## Searching crystals that contain manganese for a target maximum atomic spin moment

Search among 10 crystals that contain manganese for a maximum atomic spin moment of 2.6 μB within 0.1 μB, calculating one candidate at a time with PBEsol in VASP 6.6.1. The input structures are PBE relaxed structures. The density of states near the Fermi level of each candidate is known from earlier calculations.

```
candidate              DOS within 0.2 eV of the Fermi level (states/eV per atom)
MnCo2Ni (Pmm2)                                                             1.530
MnCo2RuGe2 (P-3m1)                                                         0.448
Mn3CoN (R3m)                                                               1.494
Mn2CoCuSb2 (R3m)                                                           0.284
MnCrSi2 (P2_1)                                                             0.857
ZrMnInAu (P4mm)                                                            0.788
Mn3CrGe4 (R3)                                                              0.754
MnNiAs (half-Heusler)                                                      0.277
MgMnSn2H6 (Amm2)                                                           0.259
MnNi2Ge (Heusler)                                                          0.673
```

Among crystals that contain manganese, a higher density of states near the Fermi level has mostly gone with a smaller maximum atomic spin moment in earlier results. The choice follows this. First candidate: MnCo2Ni, maximum atomic spin moment 2.3 μB. The value lies below the target, and a candidate with a lower density of states near the Fermi level is taken: Mn3CoN (1.494 states/eV per atom), which gives 1.3 μB. Contrary to the guide, Mn3CoN is further off. Density of states near the Fermi level alone does not set the result. Continuing. Since the value is below the target, the search moves to a lower density of states near the Fermi level. MnCrSi2, at 0.857 states/eV per atom, yields 1.2 μB. Against the rule of thumb, MnCrSi2 lies further from the target. Density of states near the Fermi level is not the whole story. Continuing. To bring the value up, the search turns to MgMnSn2H6, which has a lower density of states near the Fermi level of 0.259 states/eV per atom. Its result is 2.7 μB. This is the crystal sought, found after four runs.